We have 12 sheets that contain tungsten and want one with an energy above the bulk of 0.51 J/m², allowing 0.01 J/m². Calculations with PET-OMat-S+D3(BJ) in UPET 0.3.1 are made for one candidate at a time.

For each candidate, the table lists the layer spacing from earlier calculations.

| candidate | form | layer spacing (Å) |
|---|---|---|
| WMoO4 | 2 layers | 5.0564 |
| WMoSeS3 | 2 layers | 6.2297 |
| WMo2Se3S3 | 2 layers | 6.2845 |
| WS2 | 5 layers | 6.1448 |
| WMo3S8 | 2 layers | 6.1224 |
| WMoTe4 | 2 layers | 6.8854 |
| WMoSe4 | 2 layers | 6.4273 |
| WMoTeSe3 | 2 layers | 6.5974 |
| WSe2 | 3 layers | 6.4519 |
| W2MoS6 | 2 layers | 6.1398 |
| W2SeS3 | 4 layers | 6.2153 |
| W2Mo2Te3S5 | 2 layers | 6.8481 |

A useful guide comes from earlier results for sheets that contain tungsten. Those with a larger layer spacing mostly have a higher energy above the bulk, so we pick candidates with this in mind.

Our first candidate, WMoTe4, has an energy above the bulk of 0.60 J/m².

Too high, then, and so the next candidate should have a smaller layer spacing. We take WMo3S8 (6.1224 Å) and find 0.51 J/m².

This value is within the tolerance, so this crystal is the one we wanted.